Calculations with PET-MAD-S 1.6 in UPET 0.3.1 were run on 8 crystals of three elements, one at a time, to find one whose maximum zone-centre phonon frequency without LO shift reached 353.78 cm⁻¹ within 10.00 cm⁻¹.

Known from previous calculations, the volume per atom of the candidates was as follows.

| candidate | structure | volume per atom (Å³) |
|---|---|---|
| Si3Ge5Sn2 | I-4m2 | 24.1 |
| ZrW2C3 | P-3m1 | 11.1 |
| LaNi2Si2 | I4/mmm | 16.2 |
| In2CS | R-3m | 16.8 |
| AlGa5As6 | R3 | 22.9 |
| TiVC2 | P-4m2 | 12.3 |
| Mg2PCl | P3m1 | 21.5 |
| Cd3Os4Si3 | C2/m | 15.0 |

For crystals of three elements, earlier results showed volume per atom and maximum zone-centre phonon frequency without LO shift moving in opposite directions: where the volume per atom was larger, the maximum zone-centre phonon frequency without LO shift was mostly lower. The candidates were chosen accordingly. Started with Cd3Os4Si3, which gave 402.58 cm⁻¹. Since the value was too high, the next candidate needed a larger volume per atom. In2CS, at 16.8 Å³, was run and gave 413.43 cm⁻¹. Contrary to the guide, In2CS gave a result further from the target, which showed that the volume per atom was not all that counted. Search continued. Since the value was too high, the next candidate needed a larger volume per atom. Mg2PCl, at 21.5 Å³, was run and gave 352.03 cm⁻¹. That matched the target of 353.78 cm⁻¹ within the tolerance, and the search among crystals stopped here.